The aim is to find which of 16 crystals of space group P3m1 has a Fermi velocity of 1.9 ×10⁵ m/s, within 0.3 ×10⁵ m/s. The Fermi velocity is calculated for one candidate at a time, with r2SCAN in VASP 6.6.1. Each crystal structure had first been relaxed using PBE.

Each candidate's mean atomic mass is already available. The values are given below.

```
candidate  mean atomic mass (u)
EuSnSbN                  101.61
InAuSe2                  117.43
GaAuO2                    74.67
PtTeS                    118.25
InCuPd                    94.93
MgCuSe2                   61.45
NiIrRu2                  113.26
InCoCu                    79.10
CoPdGe                    79.33
TaWC                     125.60
EuSnPN                    78.91
TiAl2Co                   40.19
CuAg2Sn                   99.50
NbMoCN                    53.72
CuAgIrRu                 116.18
TaVN2                     64.98
```

Earlier results for crystals of space group P3m1 show that those with a higher mean atomic mass mostly have a higher Fermi velocity. This guides the choice of candidates.

Beginning with CuAgIrRu, the calculated Fermi velocity is 4.7 ×10⁵ m/s.

Since the result lies above the target, a crystal with a lower mean atomic mass is taken next: InCuPd, at 94.93 u, which gives 8.9 ×10⁵ m/s.

The rule of thumb fails for InCuPd, whose result moved away from the target. The mean atomic mass does not determine everything. Since the result lies above the target, a crystal with a lower mean atomic mass is taken next: TiAl2Co, at 40.19 u, which gives 2.1 ×10⁵ m/s.

The result meets the target of 1.9 ×10⁵ m/s within the tolerance. This crystal is the one sought, and the search ends after three runs.